**Choosing the biaxial strain in the (11-20) plane at which Cd5HgTe3S3 (P3m1) attains a required density**

We want the biaxial strain in the (11-20) plane at which Cd5HgTe3S3 (P3m1) has a density of 5.384 g/cm³, within 0.008 g/cm³. To find it, runs are made with PBE in CP2K. A run may be requested at -1, 0, +1 and +2 %, but not at any other setting.

A first calculation at 0 % yields 5.439 g/cm³. So far the result is too high. Given that stretching a crystal usually lowers its density, the setting on the side indicated is +2 %, and it yields 5.330 g/cm³. From the last two runs, a linear estimate places the target near +1.0 %. The run at +1 %, the nearest available, yields 5.388 g/cm³. Since this is close enough to 5.384 g/cm³, the search ends at this point.